Using PBEsol in VASP, we look for the share of Pb replaced by Mg that brings the volume per atom of PbS (rock salt) to 24.137 Å³, within 0.400 Å³. Keep in mind that the settings are fixed in advance. Only 0, 25, 50, 75 and 100 % can be used.

We start at 75 %. This gives 20.027 Å³.

We are below the target, but one run cannot tell us the direction. A second run at 50 % gives 22.240 Å³.

A linear estimate from the last two runs puts the target near 29 %. The nearest setting we can use is 25 %. It gives 24.107 Å³.

This is within the tolerance, so the search ends after three runs.